Dependence of the volume per atom of WSe3 (P4/mbm) on strain along [001] under uniaxial stress

The aim was to find the strain along [001] under uniaxial stress at which the volume per atom of WSe3 (P4/mbm) reached 34.65 Å³, within 0.03 Å³. This was determined by calculations with rev-vdW-DF2 in Quantum ESPRESSO. No settings other than -3, -2, -1 and 0 % could be used for the runs.

The first run, at 0 %, gave 35.05 Å³. The current value was too high, and because stretching a crystal usually gives it more volume, the search turned to the side this implied. At -1 % the result was 34.84 Å³.

From a linear estimate based on the last two runs, the target was expected at about -1.9 %. The next run, at -2 %, gave 34.64 Å³. This value satisfied the tolerance set for the target, and the search finished after three runs in total.

The runs described above are listed below in the order in which they were made.

| strain (%) | volume per atom (Å³) |
|---|---|
| 0 | 35.05 |
| -1 | 34.84 |
| -2 | 34.64 |